Target: a strain normal to the plane of -0.618 % for Mo2TeSe2S (P3m1), within 0.070 %. Variable: biaxial strain in the (0001) plane. Method: PBE+D3(BJ) in VASP. The available settings are limited to -1.6, -0.8, +0.8 and +1.6 %.

The search begins at +0.8 %, with a result of -0.316 %. A crystal that is stretched in a plane usually gets thinner across it. With the value too high, the next run uses +1.6 % and gives -0.634 %. The result lies within tolerance. Total: two runs. By interpolation, the value -0.618 % is reached at about +1.560 %.